This search targets a formation energy of -0.97 eV/atom, within 0.06 eV/atom, among 12 crystals that contain molybdenum. Each candidate is calculated separately with LDA in Quantum ESPRESSO 7.5. The table lists each candidate with its known mean atomic mass.

```
candidate         mean atomic mass (u)
Mo4N3 (I4/mmm)                   60.83
Mo2F5 (C2/c)                     40.98
WMo3N4 (P-3m1)                   65.96
TiTaWMo (Cmm2)                  127.15
TaMoN2 (P-3m1)                   76.23
ReMoSe2C2 (P2/m)                 77.35
HfW2MoN2 (P4mm)                 111.69
TaNbW2Mo2 (Aem2)                138.91
TiMoN2 (Pmm2)                    42.96
CaMoS2Cl (I-4m2)                 47.12
ZrMoCN (P3m1)                    53.30
TiMoN2 (P-3m1)                   42.96
```

Among crystals that contain molybdenum, previous calculations indicate that those with a higher mean atomic mass tend to have a higher formation energy. The search uses this trend. For ReMoSe2C2, the first candidate, the formation energy comes out as 0.64 eV/atom. The value is too high. Next comes Mo2F5, with a lower mean atomic mass of 40.98 u, giving -1.91 eV/atom. The last two results, joined by a straight line, point to a mean atomic mass of roughly 54.39 u. ZrMoCN, with 53.30 u, is nearest among those left and returns -0.94 eV/atom. No further candidates need to be examined, since this crystal meets the tolerance.